## The pressure at which InTlSe2 (I4/mcm) reaches a chosen Debye temperature

At which pressure does InTlSe2 (I4/mcm) have a Debye temperature of 162.89 K, within 2.00 K? To find out, we run PET-OMAD-S calculations in UPET 0.3.1 at several settings. Calculations are available only at 1.5, 3, 4.5 and 6 GPa, so the answer has to be chosen from among these settings.

We begin at 4.5 GPa and obtain 185.88 K.

That lies above the target. To learn which way to move, we add a run at 6 GPa, which gives 194.19 K.

A straight line through the last two runs reaches the target at about 0.4 GPa. The nearest available setting is 1.5 GPa, which gives 164.10 K.

This is within the tolerance, so the search ends here after three runs.